# Tuning the density of SrZnPdGe2 (I-4m2) through the strain along [100] under uniaxial stress

In this section I look for the strain along [100] under uniaxial stress that brings the density of SrZnPdGe2 (I-4m2) to 6.94 g/cm³, within 0.01 g/cm³, with calculations done in SIESTA 5.4.2 at the PBEsol level. Only the settings -1.5, 0, +1.5 and +3 % were available for the runs.

Starting at 0 %, the calculation returns 6.92 g/cm³. It is known that stretching a crystal usually lowers its density. As the current value was too low, this pointed towards -1.5 %, and that run returned 6.98 g/cm³. Neither -1.5 % nor 0 % meets the tolerance, although the target of 6.94 g/cm³ lies between their results and the two settings are neighbours. The closest result is 6.92 g/cm³, from 0 %. Drawing a straight line between both results gives about -0.5 % for the target.